# Screening crystals of space group Cmmm for a target formation energy

I am looking for a crystal among 11 crystals of space group Cmmm whose formation energy is −1.35 eV/atom, give or take 0.10 eV/atom. Each candidate is calculated separately with PBEsol in GPAW 26.7.0.

For each candidate, the mean nearest-neighbour distance is known from earlier calculations:

| candidate | mean nearest-neighbour distance (Å) |
|---|---|
| LiAlBr4 | 2.5067 |
| Y2MgCdNi | 2.8057 |
| MgZnSn2O4 | 2.1469 |
| Mg2ZnSnO4 | 2.1835 |
| SnPb3S4 | 2.9086 |
| Ba3ZrTi2O9 | 2.1515 |
| AgAu2 | 2.7242 |
| Hf3SiO8 | 1.9248 |
| TiTeO4 | 2.0018 |
| W2Si3Ge | 2.6157 |
| ScNbO4 | 1.9882 |

Earlier results for crystals of space group Cmmm show that those with a larger mean nearest-neighbour distance mostly have a higher formation energy. I used this to guide the choice.

Starting with ScNbO4, I obtain a formation energy of −3.12 eV/atom.

Below the target, so next comes LiAlBr4, whose mean nearest-neighbour distance is larger at 2.5067 Å. It gives −1.35 eV/atom.

This crystal meets the criterion, so I stopped after two runs.